Among 10 crystals of space group P4/mmm, we look for a refractive index of 1.89 within 0.01, computing each candidate with PBE in Quantum ESPRESSO. For each candidate, the band gap is known from earlier calculations. The table lists these values.

```
candidate  band gap (eV)
RbNaH2              2.06
RbKH2               2.86
CaPbF4              4.50
CsRbH2              2.18
K2BrCl              4.62
CaMgF4              6.23
TaAlPb2O6           1.62
Rb4SeS              1.84
RbLiH2              1.90
CsKCl2              4.60
```

Among crystals of space group P4/mmm, a larger band gap has mostly gone together with a lower refractive index in earlier results, and the search makes use of this.

For RbKH2, the first candidate, we obtain a refractive index of 1.66.

This is too low, so we take a crystal with a smaller band gap next: TaAlPb2O6, whose band gap is 1.62 eV. It gives 2.56.

Drawing a straight line through the last two results, we expect the target at a band gap of about 2.54 eV. The nearest candidate left is CsRbH2 (2.18 eV), which yields 1.71.

A linear estimate from the last two results places the target near a band gap of 2.06 eV. We take RbNaH2, the closest remaining candidate at 2.06 eV, and obtain 1.76.

Too low. Next comes Rb4SeS, with a smaller band gap of 1.84 eV. We obtain 1.81.

The search ends here without a match. The results so far and the search rule place the wanted band gap between 1.62 eV and 1.84 eV, but none of the untried candidates falls in that range. The closest value comes from Rb4SeS, at 1.81.